This problem asks for the biaxial strain in the (001) plane that brings the volume per atom of WMoSe2S2 (Pm) to 18.09 Å³, within 0.02 Å³. Each run is a GFN1-xTB calculation in tblite 0.8.0. A run may be performed at each of the settings -1.5, -1, -0.5 and 0 %, but at no other setting.

Starting at 0 %, the calculation gives 18.25 Å³.
It is known that stretching a crystal usually gives it more volume. As the value so far is too high, the next setting lies on the side this indicates, and the run at -1 % gives 17.93 Å³.
A linear estimate from the last two results places the target at about -0.50 %. The closest setting available, -0.5 %, gives 18.09 Å³.
This result is acceptable within the tolerance, which ends the search.

All of the runs discussed above appear in the following table, in chronological order.

```
strain (%)  volume per atom (Å³)
0                          18.25
-1                         17.93
-0.5                       18.09
```